# Selecting a crystal from films that contain indium by its band gap

Among 11 films that contain indium, I look for one whose band gap is 0.68 eV within 0.06 eV. Each candidate gets its own PBEsol calculation in GPAW 26.7.0.

For each candidate, the mean nearest-neighbour distance from earlier calculations is:

| candidate | crystal structure | film | mean nearest-neighbour distance (Å) |
|---|---|---|---|
| In3Ag2Au(110) | – | 8 Å, Ag at the surface | 2.9218 |
| AlInSbAs(11-20) | P3m1 | 4.3 Å | 2.5108 |
| YIn3(111) | Cu3Au type | 7.9 Å | 3.1525 |
| Ga2InSbAs2(100) | Imm2 | 8.4 Å | 2.5155 |
| Ga2InAs3(11-20) | P3m1 | 4.1 Å | 2.4472 |
| Al3Ga2InAs6(010) | Cm | 18.3 Å | 2.4644 |
| Ga4In2Au3(0001) | P-3m1 | 10.8 Å | 2.6591 |
| Ga5InAs6(010) | Cm | 6.1 Å | 2.4722 |
| InTlS2(11-20) | R-3m | 7.7 Å | 2.6317 |
| MnInNi2(110) | Heusler | 6.3 Å | 2.4992 |
| InAgAu(110) | half-Heusler | 4.5 Å | 2.7591 |

Earlier results for films that contain indium show that those with a larger mean nearest-neighbour distance mostly have a smaller value of band gap. I use this to choose the next candidate.

First I calculate YIn3(111) and get 0.00 eV.

That is too low, so I take a crystal with a smaller mean nearest-neighbour distance next: In3Ag2Au(110), whose mean nearest-neighbour distance is 2.9218 Å. It gives 0.00 eV.

Since this falls short, the next candidate should have a smaller mean nearest-neighbour distance. I choose InTlS2(11-20), at 2.6317 Å, and get 0.93 eV.

Drawing a straight line through the last two points, I expect the target near a mean nearest-neighbour distance of 2.7097 Å. I take InAgAu(110), at 2.7591 Å the nearest one left, and get 0.00 eV.

A linear estimate from the last two results gives a mean nearest-neighbour distance of roughly 2.6659 Å. The closest remaining candidate is Ga4In2Au3(0001) (2.6591 Å), which yields 0.00 eV.

After five runs, I stopped the search at this point. The results so far and the rule guiding the search place the wanted crystal at a mean nearest-neighbour distance between 2.6317 Å and 2.6591 Å, yet none of the candidates I have not tried falls in that interval. The closest result was that of InTlS2(11-20), at 0.93 eV.